### Finding the thickness of a film with (001) faces that gives KF (rock salt) a target band gap

Problem: find the thickness of a film with (001) faces for which the band gap of KF (rock salt) is 5.366 eV, within 0.004 eV. Method: calculations with WC, carried out in GPAW. These calculations use structures that had already been relaxed with PBEsol. The available settings are 5.3, 10.6, 16 and 21.3 Å, and no other values can be run.

Starting at 5.3 Å, we obtain 5.226 eV. Next comes 16 Å, which gives 5.369 eV. It is chosen because the first run, made at the extreme setting, gave a value that was too low, so only settings on the opposite side are left to try. The search is therefore complete after two runs, with the result within the tolerance.